Among 12 crystals that contain zinc, a crystal with a formation energy of -0.88 eV/atom, to within 0.07 eV/atom, was sought. Candidates were calculated one after another with MACE-MPA-0, using MACE.

Values of the mean nearest-neighbour distance for each candidate were available from earlier calculations and are listed in the following table.

\begin{tabular}{lrr}
\hline
candidate & structure & mean nearest-neighbour distance (Å) \\
\hline
ZnSiN2 & Pna2\_1 & 1.833 \\
ZnSiCl6 & R-3 & 2.284 \\
Sc2ZnGeO6 & P4/mmm & 1.989 \\
Zn3GeO4 & P4/mmm & 2.130 \\
Ti6ZnAlC2 & P4/mmm & 2.238 \\
MgZnAl4O8 & F-43m & 1.938 \\
ZrZn2Al & P4/mmm & 2.875 \\
ZnCdO2 & P-4m2 & 2.068 \\
Zn3AlInO6 & R3m & 1.978 \\
Ba3Zn3P2TeO14 & P321 & 1.864 \\
Mg6ZnS7 & I-4m2 & 2.449 \\
Mg3Zn2Se5 & C2/m & 2.702 \\
\hline
\end{tabular}

Earlier work on crystals that contain zinc had shown a general tendency for a larger mean nearest-neighbour distance to accompany a higher formation energy, and the search followed this tendency.

1. The search began with Zn3GeO4, which gave a formation energy of -1.20 eV/atom.
2. Being too low, the result led to the choice of ZnSiCl6, a crystal with a larger mean nearest-neighbour distance of 2.284 Å, which yielded -1.00 eV/atom.
3. A straight line through the last two results put the target at a mean nearest-neighbour distance of about 2.376 Å. Of the candidates left, Mg6ZnS7 came nearest, at 2.449 Å, and it gave -1.33 eV/atom.
4. The outcome for Mg6ZnS7 did not follow the rule of thumb, showing that the mean nearest-neighbour distance was only a partial guide, and the search continued. To raise the result, a candidate with a larger mean nearest-neighbour distance was selected, namely Mg3Zn2Se5 (2.702 Å). It gave -0.91 eV/atom.

This crystal satisfied the requirement of -0.88 eV/atom, and the search closed after four runs.